Searching crystals that contain cobalt for a target density

Which of 15 crystals that contain cobalt has a density of 5.623 g/cm³, within 0.200 g/cm³? The density is calculated with PBEsol in VASP for one candidate at a time. The table below lists each candidate together with its mean atomic mass, which is known beforehand.

\begin{tabular}{lrr}
\hline
candidate & structure & mean atomic mass (u) \\
\hline
Co6NiPt & P4/mmm & 75.92 \\
Co3PtSi4 & R3 & 60.53 \\
Co2NiPtSi2Ge2 & P4mm & 71.63 \\
Fe2CoNi & Pmma & 57.33 \\
MnCo2Pt & Pmmm & 91.97 \\
Co2Ni2GePb & P3m1 & 85.85 \\
Ti4Co4NiRu & P4/mmm & 58.70 \\
CaCoO2 & P4/mmm & 32.75 \\
CoRuSn4 & P4/mmm & 105.81 \\
Fe2CoNi4Pd & Pmmm & 63.98 \\
MnCoSn & P6\_3/mmc & 77.53 \\
TiAl6Co6 & P6/mmm & 43.34 \\
CoNiCu2 & P4mm & 61.18 \\
Nb3Co3SiGe2 & P-6 & 69.87 \\
CoAuSe2 & Amm2 & 103.46 \\
\hline
\end{tabular}

Among crystals that contain cobalt, a higher mean atomic mass mostly goes with a higher density, according to earlier results. The search makes use of this. First, MnCoSn is calculated, giving a density of 9.184 g/cm³. The result lies above the target. The search therefore moves to TiAl6Co6, whose mean atomic mass is lower at 43.34 u, and obtains 5.758 g/cm³. This is the crystal that was looked for, and the search ends.